# A target band gap among crystals that contain tin

Which of 14 crystals that contain tin has a band gap of 3.8 eV, within 0.2 eV? The band gap is calculated with HSE06 in VASP, one candidate at a time. All geometries come from an earlier relaxation with PBEsol. Each candidate's mean atomic mass, known beforehand, is given below.

```
candidate	mean atomic mass (u)
Mg4SiSnO8 (F-43m)	27
ZrSnO4 (Cmmm)	46
SnBi2Te4 (I-4m2)	150
ZrSnO4 (Pc)	46
TiSnO3 (P4mm)	43
SnSe2 (Pbca)	92
MgAg2SnS4 (I-4)	61
Si2GeSnO8 (Imm2)	31
HfSn3O8 (C2/m)	55
Cs2SnI5Br (I4mm)	122
Si3Sn5 (P-43m)	85
Sn2SeS (P2_1/m)	87
ZnSnPbSe3 (P3m1)	105
CsRbSnIBr5 (Imm2)	96
```

For crystals that contain tin, earlier results link a higher mean atomic mass to a smaller band gap in most cases, which helps pick the next candidate. The search starts with Si2GeSnO8, which gives 4.5 eV. Since the value is too high, ZrSnO4 (Cmmm) is tried next for its higher mean atomic mass of 46 u. It gives 3.8 eV. A match. Search finished after two runs.